For BaPbF6 (R-3m), we look for the biaxial strain in the (0001) plane at which the density comes to 5.84 g/cm³ within 0.01 g/cm³. All runs use PBE and are done in GPAW. Runs can be done at -0.8, 0, +0.8 and +1.6 %, but not at any setting in between or beyond.

A first calculation at 0 % yields 5.77 g/cm³.

Physics helps here: stretching a crystal usually lowers its density. As the current value is too low, we move to -0.8 %. The result is 5.84 g/cm³. This result is close enough, so no further runs are needed.